At which pressure does the mean nearest-neighbour distance of Mo (bcc) come to 2.7080 Å, within a tolerance of 0.0010 Å? To answer this, a series of MEAM calculations was run in LAMMPS 22 Jul 2025. Calculations are available only at 0, 2.5, 5 and 7.5 GPa, so the answer can be given only in terms of these settings.

The first setting tried is 0 GPa, which gives 2.7250 Å. The value obtained so far is too high, and since pressure usually brings the atoms closer together, the next run was placed at 2.5 GPa, which gave 2.7166 Å. A linear estimate from the two latest runs gives about 5.1 GPa for the target, and the nearest available setting, 5 GPa, produces 2.7087 Å. Since this agrees with the target of 2.7080 Å within the tolerance, no further runs are needed.